What pressure puts the mean nearest-neighbour distance of Pd2PbO3 (Cmmm) at 2.1132 Å? Within 0.0010 Å is good enough. We try settings one by one with r2SCAN in VASP. The choices are 0, 4, 8 and 12 GPa. Those are the only settings we can run.

First run: 0 GPa. Result: 2.1362 Å.

The last value was too high. We know pressure usually brings the atoms closer together. That tells us the side to search. 4 GPa is next, and it gives 2.1231 Å.

A linear estimate from the last two runs says about 7.0 GPa. Closest available is 8 GPa. It gives 2.1152 Å.

Right direction, too small a step. Next is 12 GPa. Result: 2.1100 Å.

Between 8 GPa and 12 GPa there is nothing else to try. The target 2.1132 Å lies between them, yet both results miss the tolerance. We report 8 GPa, with 2.1152 Å, as the closest. A straight line between the two suggests 9.5 GPa.